We want to find the strain along [100] under uniaxial stress at which Si2SnO6 (C2) has a density of 3.51 g/cm³, to within 0.01 g/cm³. The calculations use PBEsol in VASP 6.6.1. In this set of calculations, runs are possible at -3, -1.5, 0, +1.5 and +3 % and nowhere in between.

We start at -1.5 % and get 3.56 g/cm³. So far the result is too high. We know that stretching a crystal usually lowers its density. That points us to 0 %, and this run gives 3.53 g/cm³. From a linear estimate, the target should lie near +1.0 %. The closest setting available is +1.5 %, giving 3.51 g/cm³. That meets the target, so we stop after three runs.